The task is to find a crystal with a Debye temperature of 316 K, within 7 K, among 12 crystals that contain tin. Each candidate is calculated separately with PET-OMAD-S in UPET.

Earlier calculations give the volume per atom of every candidate. These values are collected in the following table.

```
candidate         volume per atom (Å³)
CaTl2Sn (P4/mmm)                  26.5
Si5Sn3 (P-4m2)                    25.0
Si5Sn3 (P-43m)                    25.0
Ge3Sn (P-4m2)                     25.6
SiGeSn2 (C2/m)                    27.6
Si2Ge3Sn3 (Pmm2)                  26.2
Ge5SnPb4 (I-4)                    31.0
Ge11Sn (Cm)                       23.8
Mg4SnN4 (P-43m)                   13.1
SnPbPCl (P2/m)                    26.1
Si2Sn (Cm)                        24.3
Na2MgSnSe3S (Cm)                  28.6
```

Among crystals that contain tin, a larger volume per atom has in earlier results mostly gone together with a lower Debye temperature. The search draws on this tendency.

A first calculation for SiGeSn2 gives a Debye temperature of 236 K. Since the value is too low, the next candidate should have a smaller volume per atom. For Si5Sn3 (P-4m2) (25.0 Å³), the result is 315 K. With this result the target is met within the tolerance. This crystal is the answer, and the search took two runs.